This section describes a search for the biaxial strain in the (001) plane that brings the minimum direct gap of TaVO5 (P2_1/m) to 2.02 eV, within 0.01 eV. All runs use PBE+D3(BJ) in GPAW. Calculations are available only at the following settings: 0, +1.2, +2.4 and +3.6 %.

At 0 %, the starting point, the calculation returns 2.10 eV. At the extreme setting used first, the computed value is too high. The remaining settings lie on a single side, and +2.4 % is taken next. It gives 2.03 eV. The deviation from 2.02 eV is within the tolerance. The search is therefore complete after two runs.